Finding the share of N replaced by C that gives Mg4VN4 (P-43m) the wanted density of states near the Fermi level

Problem: at which share of N replaced by C does the density of states near the Fermi level of Mg4VN4 (P-43m) reach 0.250 states/eV per atom, to within 0.020 states/eV per atom? We answer this with PBEsol calculations in Quantum ESPRESSO 7.5. Keep in mind that calculations are available only at 0, 6.25, 12.5 and 25 %, so the answer has to be one of these settings.

Starting at 6.25 %, we find 0.305 states/eV per atom. Too high. To learn which direction helps, we make a second run at 0 % and obtain 0.344 states/eV per atom. From the last two runs, a linear estimate gives roughly 15.1 %. The closest available choice is 12.5 %, where we find 0.263 states/eV per atom. The result lies within the tolerance, and we are done.

The table below lists all runs described above, in the order in which they were made.

| share replaced (%) | DOS within 0.4 eV of the Fermi level (states/eV per atom) |
|---|---|
| 6.25 | 0.305 |
| 0 | 0.344 |
| 12.5 | 0.263 |